# Finding a crystal with a given mean nearest-neighbour distance among crystals of space group R3m

The task is to find which of 11 crystals of space group R3m has a mean nearest-neighbour distance of 2.711 Å, give or take 0.030 Å. Each candidate is calculated in turn with PBE, using VASP. The mean atomic mass of every candidate is already known and is listed in the table below.

| candidate | mean atomic mass (u) |
|---|---|
| ScAgPBr | 66 |
| SnPbAs2 | 119 |
| TaVSiC | 68 |
| In2SbAs | 107 |
| Cu5TeSe2S2 | 67 |
| Hg6PbTe7 | 165 |
| ZnCoTeO | 67 |
| TaGaC2 | 69 |
| GaIn4Sb4As | 109 |
| Cd2AgAuAs2 | 113 |
| AlIn3Sb3N | 94 |

The choice of candidates is guided by what earlier results show for crystals of space group R3m: a higher mean atomic mass usually comes with a larger mean nearest-neighbour distance.

First in line is ZnCoTeO, with a result of 2.098 Å.

The last result lies below the target, which calls for a higher mean atomic mass. The candidate Cd2AgAuAs2, at 113 u, yields 2.787 Å.

Too high, so we move to a lower mean atomic mass. The choice is GaIn4Sb4As, whose mean atomic mass is 109 u, and its result is 2.761 Å.

This is too high, so the next candidate should have a lower mean atomic mass: In2SbAs, with 107 u. It gives 2.731 Å.

That result lies within the tolerance, which makes this crystal the one being sought. The search ends after four runs.